The density of Ti2N (I4_1/amd) should reach 4.86 g/cm³, within 0.01 g/cm³. The biaxial strain in the (001) plane needed for this is found by PBEsol calculations in the unnamed code. Calculations are available only at -1, 0, +1 and +2 %.

A first run at 0 % gives 4.93 g/cm³. The value so far is too high. Since stretching a crystal usually lowers its density, the next setting is +1 %, which gives 4.86 g/cm³. This is within tolerance of the target, 4.86 g/cm³, and the search ends after two runs.